The aim is to find, among 10 crystals of four elements, one with a band gap of 6.682 eV within 0.200 eV. Candidates are calculated one at a time with HSE06@PBE in GPAW. The structures used were those relaxed previously with LDA, a separate method.

For all candidates the mean atomic mass is known in advance, as listed here.

| candidate | mean atomic mass (u) |
|---|---|
| AlGaInAs3 (Cm) | 72.72 |
| KLi4TaO5 (P-1) | 29.80 |
| BaSrZr2O6 (P4/mmm) | 50.34 |
| LaYAl2O6 (R32) | 37.78 |
| NaAg2SbS4 (I-42m) | 61.09 |
| Mg3Cd4HgTe8 (Pm) | 109.00 |
| Li2TaSbO6 (R3) | 41.26 |
| NaAg2PS4 (I-42m) | 49.74 |
| Cs2CdSe2O6 (R-3m) | 57.47 |
| Ca2ZrSnO6 (P4/mmm) | 38.61 |

The choice is guided by earlier results for crystals of four elements: in these, a higher mean atomic mass mostly accompanies a smaller band gap.

Starting with NaAg2PS4, the result is 2.842 eV.

The result falls short of the target, so the search turns to a lower mean atomic mass. With KLi4TaO5, whose mean atomic mass is 29.80 u, the value is 6.740 eV.

This crystal is the one sought, and the search ends here.